I search 14 crystals of space group R3 for a band gap of 1.75 eV, within 0.10 eV, calculating each candidate in turn with PBEsol in FLEUR. The geometries come from a prior relaxation carried out with PBE.

The mean atomic mass of all candidates is known beforehand. It is given in the following table.

| candidate | mean atomic mass (u) |
|---|---|
| Ni4PtSi3 | 64.26 |
| Al2GaInSe6 | 71.23 |
| YAl3O6 | 26.58 |
| NaLiNb2O6 | 31.17 |
| Ni4Si3Ge | 48.96 |
| MgCdPb2O6 | 64.71 |
| Al3GaS6 | 34.30 |
| Si7Sn | 39.41 |
| Ru4Si3Ge | 70.15 |
| GaIn3O6 | 51.02 |
| AlGaIn2O6 | 42.23 |
| Zn2GePbO6 | 50.66 |
| KLiNb2O6 | 32.78 |
| TiFe2BiO6 | 46.45 |

For crystals of space group R3, earlier results link a higher mean atomic mass to a lower value of band gap in most cases. I pick candidates with this in mind.

I start with Ru4Si3Ge, which gives 0.18 eV.

Since this falls short, the next candidate should have a lower mean atomic mass. I choose GaIn3O6, at 51.02 u, and get 1.06 eV.

The straight line through the last two results crosses the target at a mean atomic mass near 36.02 u. The nearest candidate still open is Al3GaS6, with 34.30 u, and its result is 1.78 eV.

The result lies within the tolerance, so this crystal is the one sought.